Among 11 crystals that contain molybdenum, we want one whose formation energy is -1.891 eV/atom, within 0.080 eV/atom. The formation energy comes from PBEsol calculations in Quantum ESPRESSO 7.5, one crystal at a time. Each candidate has a known mean atomic mass. You find it in the following table.

| candidate | structure | mean atomic mass (u) |
|---|---|---|
| W2MoSnO8 | Immm | 59.2 |
| CrW3MoN5 | P3m1 | 77.0 |
| PtWMo2 | P4/mmm | 142.7 |
| TaMo3 | P4/mmm | 117.2 |
| SrMoSnO6 | P312 | 44.3 |
| SrMoSO2 | P4/mmm | 49.5 |
| Mo2Si3Ge | Amm2 | 58.1 |
| Ti2MoSnO8 | Immm | 36.5 |
| MoAs | Pnma | 85.4 |
| W3Mo5N8 | P3m1 | 71.5 |
| RuMoSiC | P3m1 | 59.3 |

We use a trend from earlier results. In crystals that contain molybdenum, a higher mean atomic mass usually comes with a higher formation energy. The search begins with Mo2Si3Ge, which gives -0.494 eV/atom. The value is above the target. So the next crystal should have a lower mean atomic mass. Ti2MoSnO8 has 36.5 u, and it gives -2.435 eV/atom. We draw a straight line through the last two results. It points to a mean atomic mass of about 42.6 u. The closest remaining crystal is SrMoSnO6 (44.3 u). Its result is -2.184 eV/atom. A straight line through the last two results reaches the target at a mean atomic mass of about 53.4 u. The nearest remaining candidate is SrMoSO2, with 49.5 u. We get -1.923 eV/atom. This matches the target of -1.891 eV/atom. The search ends here.